# Reaching a target minimum direct gap in Ba2TaBiO6 (C2/m) by varying the strain along [001] under uniaxial stress

We want the strain along [001] under uniaxial stress at which Ba2TaBiO6 (C2/m) has a minimum direct gap of 2.327 eV. A deviation of up to 0.009 eV is acceptable. The calculations use LDA in SIESTA. Runs are available only at -0.75, 0, +0.75 and +1.5 %.

At 0 %, the first run yields 2.396 eV. The value lies above the target. One point does not fix the direction. So we try -0.75 % next, which gives 2.458 eV. A linear estimate from the last two runs points to about +0.83 %. The closest setting we can use is +0.75 %. The result there is 2.333 eV. This meets the target within the tolerance. The search took three runs.